### Picking out one of the crystals of space group R-3m by its Young's modulus

The question is which of 11 crystals of space group R-3m has a Young's modulus of 42 GPa, within 10 GPa. The Young's modulus is calculated for one candidate at a time with PBE in Quantum ESPRESSO.

From earlier calculations, the volume per atom of each candidate is already known:

| candidate | volume per atom (Å³) |
|---|---|
| Li4SeS | 16.75 |
| HfTi2B6 | 9.08 |
| NaScF4 | 12.70 |
| MgGeN2 | 9.73 |
| NiO | 9.21 |
| AuPt | 16.67 |
| LiYF4 | 13.22 |
| Sr2NF | 19.32 |
| Cs2Rb2PCl | 48.40 |
| AgHF2 | 14.98 |
| InBiN2 | 15.16 |

For crystals of space group R-3m, earlier results show that the Young's modulus is mostly lower where the volume per atom is larger, so the search follows that trend. For the first candidate, MgGeN2, the calculated Young's modulus is 338 GPa. The result is too high, so a crystal whose volume per atom is larger comes next. That is Sr2NF (19.32 Å³), which gives 81 GPa. Being too high, this calls for a candidate with a volume per atom that is larger. Cs2Rb2PCl, at 48.40 Å³, gives 11 GPa. Going by the results so far and the rule that guided the search, the crystal we want should have a volume per atom somewhere between 19.32 Å³ and 48.40 Å³, but none of the candidates still untried falls in that range. The closest result came from Cs2Rb2PCl, at 11 GPa, so this is where the search ends after three runs.